Calculations with PBEsol in GPAW are used to find the biaxial strain in the (010) plane at which HfTiGe2O8 (C2/m) has an effective hole mass of 1.862 mₑ, within 0.020 mₑ. Only the settings -2, -1, 0, +1 and +2 % are supported for runs.

The search starts at 0 %, where the result is 1.746 mₑ. With one result too low and no direction known, the next run goes to +2 %. It gives 1.966 mₑ. The last two runs define a straight line that meets the target at about +1.1 %. The nearest possible setting, +1 %, yields 1.848 mₑ. The result matches the target 1.862 mₑ within the tolerance, so no further runs are needed.

The following table records every run in the sequence in which it was carried out.

```
strain (%)  hole mass (mₑ)
0                    1.746
2                    1.966
1                    1.848
```